In this part I wanted to find out at which biaxial strain in the (11-20) plane the mean nearest-neighbour distance of Ge5SnN8 (R-3m) reaches 1.9189 Å, within 0.0020 Å. To answer this I ran calculations with PBEsol in VASP. My calculations are limited to the settings -2.4, -1.6, -0.8 and 0 %.

I started at 0 % and got 1.9441 Å. The value so far was too high. Since stretching a crystal usually moves its atoms apart, I moved to -1.6 %, which gave 1.9234 Å. That step was in the right direction, though not large enough, so I kept going to -2.4 %. There I got 1.9136 Å. Neither -2.4 % nor -1.6 % gives a result within the tolerance of the target, although the target of 1.9189 Å lies between their results and the two settings are neighbours. The best I could get was 1.9234 Å with -1.6 %. A straight line between the two results reaches the target at roughly -1.97 %.